We look for a crystal with a maximum zone-centre phonon frequency without LO shift of 277 cm⁻¹, within 20 cm⁻¹, among 10 crystals of space group R-3m. Each candidate is calculated separately with PET-OMat-S, using UPET. Earlier calculations provide the bulk modulus for every candidate. These values are collected in the following table.

| candidate | bulk modulus (GPa) |
|---|---|
| MgGeN2 | 189.0 |
| GeB4 | 134.4 |
| Ge5Te3Se2 | 46.0 |
| Co3PtSnS2 | 100.2 |
| Ta2Nb2WP5 | 163.3 |
| YSc2Al2N5 | 194.6 |
| Zn6AsP3 | 67.2 |
| LiYTe2 | 32.0 |
| Li2Mg4NiPt | 61.6 |
| Cu4GeTe5 | 66.5 |

Earlier results for crystals of space group R-3m show that those with a higher bulk modulus mostly have a higher maximum zone-centre phonon frequency without LO shift. This trend guides the choice of the next candidate.

1. Starting with LiYTe2, we obtain 220 cm⁻¹.
2. To raise the value toward the target, we move to a higher bulk modulus with Ge5Te3Se2, whose bulk modulus is 46.0 GPa. Its result is 185 cm⁻¹.
3. The result for Ge5Te3Se2 moved away from the target, contrary to the rule of thumb, so the bulk modulus is evidently not all that counts. The search continues. Since the last result is too low, Zn6AsP3 is chosen next for its higher bulk modulus of 67.2 GPa. The calculation gives 288 cm⁻¹.

Its result matches the target of 277 cm⁻¹ within the tolerance, so the search stops after three runs with this crystal.